# Searching crystals that contain selenium for a wanted effective hole mass

Among 15 crystals that contain selenium, we want one whose effective hole mass is 0.35 mₑ, within 0.02 mₑ. The effective hole mass comes from PBEsol+D3 calculations in SIESTA 5.4.2, one crystal at a time. Here is the minimum direct gap for each candidate, taken from earlier calculations.

```
candidate           minimum direct gap (eV)
In4Se3S (C2/m)                        0.404
SrMgSe2 (R-3m)                        2.375
Ga2In2Se3S (P3m1)                     0.380
Mg5Se2S3 (R3m)                        2.702
SnSeS (P3m1)                          0.880
Zn3CdSe2S2 (Cmm2)                     1.464
Zn3SeS2 (I-4m2)                       2.082
In3Se2S (Cm)                          0.373
Cd5Te4Se (I-4)                        0.776
Zn2TeSe (P3m1)                        0.606
Mg2HgTe2Se (I-4m2)                    0.996
Mg5ZnSe6 (Cmmm)                       1.012
Zn5Te4Se (I-4)                        1.360
Sb2Se3 (Pnma)                         0.800
Zn2TeSe (Pmn2_1)                      0.963
```

We use a trend from earlier results. In crystals that contain selenium, a larger minimum direct gap usually comes with a larger effective hole mass.

We start with Zn2TeSe (Pmn2_1). Its effective hole mass comes out as 0.24 mₑ. The value is below the target. So the next crystal should have a larger minimum direct gap. Zn3CdSe2S2 has 1.464 eV, and it gives 0.30 mₑ. From the last two points, a straight line suggests a minimum direct gap near 1.881 eV. We take Zn3SeS2, which has 2.082 eV. The result is 0.35 mₑ. So this crystal is the one we wanted. We stop.